The task is to find the biaxial strain in the (001) plane at which the in-plane stress of TaWMo2P4 (Pmm2) reaches 3.8 GPa, within 0.7 GPa. Calculations with RPBE in SIESTA 5.4.2 answer it. The search is limited to -1.6, -0.8, +0.8 and +1.6 %. Runs cannot be made at any other setting.

First run: at +1.6 %, the value is 6.5 GPa.

The value so far is too high. It is known that more stretching needs more tensile stress. The next setting is therefore +0.8 %. It gives 3.3 GPa. The target is met. The search ends here, after two runs.